Runs with PBEsol in VASP 6.6.1 are used to find the biaxial strain in the (0001) plane at which the density of Zn6CdTe4Se3 (R3m) equals 5.425 g/cm³ within 0.010 g/cm³. Calculations are available only at the following settings: 0, +1, +2 and +3 %.

The first run, at 0 %, gives 5.641 g/cm³. So far the result is too high. It is known that stretching a crystal usually lowers its density. The search therefore continues with +1 % and obtains 5.567 g/cm³. The last two runs, joined by a straight line, point to about +2.9 %. The run at +3 %, the nearest setting, gives 5.420 g/cm³. The search is complete, since the result now meets the target of 5.425 g/cm³ within the tolerance. It used three runs.